Calculations with PET-MAD-S 1.6 in UPET, carried out for one candidate at a time, are used to find which of 12 crystals of space group Cmmm that contain chlorine has a volume per atom of 30.620 Å³ within 0.400 Å³. The mean atomic mass of each candidate is already known and is listed below.

| candidate | mean atomic mass (u) |
|---|---|
| In4Br3Cl | 91.8 |
| K4Br3Cl | 53.9 |
| TlBiCl4 | 92.5 |
| SrBrCl | 67.7 |
| Tl4Br3Cl | 136.6 |
| Na6ICl5 | 36.8 |
| InTl2Cl3 | 105.0 |
| SnBrCl | 78.0 |
| CaBrCl | 51.8 |
| KAl2TlCl8 | 48.4 |
| Mg2AlTlCl8 | 47.0 |
| RbKSr2Cl6 | 51.3 |

The choice of candidates rests on a trend seen in earlier results for crystals of space group Cmmm that contain chlorine, where a higher mean atomic mass mostly comes with a larger volume per atom.

The initial calculation, for Mg2AlTlCl8, yields 27.290 Å³. The value lies below the target. The search therefore moves to SrBrCl, with a higher mean atomic mass of 67.7 u, and obtains 36.303 Å³. Joining the two latest results by a straight line gives a mean atomic mass of roughly 54.6 u for the target. Among those left, K4Br3Cl (53.9 u) is nearest, and its result is 30.406 Å³. With its result inside the tolerance, this crystal is the one sought, and no further candidates are examined.